Screening of crystals of three elements by Young's modulus

Among 13 crystals of three elements, a crystal with a Young's modulus of 151.40 GPa is sought, within a tolerance of 9.00 GPa. Each candidate is calculated in turn, with MACE-MPA-0 in MACE.

The volume per atom of each candidate is known from earlier calculations and is listed below.

```json
[
  {"candidate": "TiNb2N3", "structure": "I4/mmm", "volume per atom (Å³)": 10.5},
  {"candidate": "Ti3NbO8", "structure": "Pmm2", "volume per atom (Å³)": 18.1},
  {"candidate": "Ti7Al4Cu3", "structure": "P4mm", "volume per atom (Å³)": 15.4},
  {"candidate": "Ga5As3P2", "structure": "Cm", "volume per atom (Å³)": 22.5},
  {"candidate": "AlPt2Mo", "structure": "Pmm2", "volume per atom (Å³)": 15.0},
  {"candidate": "TiMn3O6", "structure": "R3", "volume per atom (Å³)": 11.1},
  {"candidate": "TiMoN2", "structure": "R-3m", "volume per atom (Å³)": 9.9},
  {"candidate": "Hf2RuC", "structure": "P6_3/mmc", "volume per atom (Å³)": 15.2},
  {"candidate": "Ti2InB", "structure": "P6_3/mmc", "volume per atom (Å³)": 16.0},
  {"candidate": "Al3GaPt2", "structure": "Pn-3m", "volume per atom (Å³)": 17.5},
  {"candidate": "Eu2TeS", "structure": "P4/mmm", "volume per atom (Å³)": 30.5},
  {"candidate": "Be3CuS4", "structure": "P-43m", "volume per atom (Å³)": 15.5},
  {"candidate": "TiRuO4", "structure": "P-42_1m", "volume per atom (Å³)": 10.8}
]
```

In earlier work on crystals of three elements, crystals with a larger volume per atom have mostly shown a lower Young's modulus. The next candidate is chosen with this in mind. The first calculation, for TiRuO4, yielded 181.30 GPa. The result exceeds the target. The next candidate is therefore TiMn3O6, whose volume per atom is larger at 11.1 Å³. Its result was 144.16 GPa. The result matches the target of 151.40 GPa, so this is the crystal that was looked for. The search took two runs.